The target is a density of 7.13 g/cm³, within 0.30 g/cm³. The candidates are 14 crystals of space group Pm-3n. One candidate at a time is calculated with PBE in VASP 6.6.1.

The table gives the known mean atomic mass for every candidate.

| candidate | mean atomic mass (u) |
|---|---|
| Hf3H | 134.12 |
| Sc3W | 79.68 |
| SnF3 | 43.93 |
| Pb | 207.20 |
| CuW3 | 153.77 |
| ScRu3 | 87.04 |
| Sr3Mo | 89.70 |
| Ru | 101.07 |
| Pd | 106.42 |
| VS3 | 36.78 |
| CuI | 95.22 |
| Sb | 121.76 |
| Sb3Se | 111.06 |
| ScSi3 | 32.30 |

The choice of candidate follows a rule for crystals of space group Pm-3n. In earlier results, a higher mean atomic mass mostly came with a higher density.

For ScSi3, the first candidate, the density is 3.30 g/cm³. The result falls short. Next comes Sc3W, with a higher mean atomic mass of 79.68 u. The calculation gives 6.28 g/cm³. If the last two results are joined by a straight line, the target corresponds to a mean atomic mass of roughly 93.19 u. Among those not yet calculated, CuI (95.22 u) is nearest, and the result is 4.47 g/cm³. The calculation for CuI did not bring the target closer. Clearly the mean atomic mass does not decide alone. The search continues. A result that is too low calls for a higher mean atomic mass. The candidate Sb has 121.76 u. It yields 7.24 g/cm³. The crystal matches the target within the tolerance. No further candidates are needed.